### Searching crystals that contain iodine for a chosen minimum direct gap

Among 9 crystals that contain iodine, we look for one with a minimum direct gap of 1.04 eV, within 0.06 eV. We calculate candidates one by one with PBEsol in the unnamed code.

The next table collects the volume per atom for each candidate, as found in earlier calculations.

| candidate | volume per atom (Å³) |
|---|---|
| PbI2 (2H-MoS2 type) | 37.85 |
| CrI3 (BiI3 type) | 29.77 |
| AgI (rock salt) | 26.81 |
| CuI (zinc blende) | 26.19 |
| KI (zinc blende) | 60.48 |
| CdI2 (CdI2 type) | 32.61 |
| LuI3 (ReO3 type) | 49.89 |
| Ag3SI (Pm-3m) | 23.08 |
| TlSnI3 (Cmcm) | 38.44 |

Earlier results for crystals that contain iodine show that those with a larger volume per atom mostly have a larger minimum direct gap. We use this to guide the choice.

The first candidate is LuI3. It gives 2.66 eV.

Too high. A smaller volume per atom should help, so we try CrI3 (29.77 Å³) and get 1.06 eV.

This is the crystal we are looking for, so the search stops here.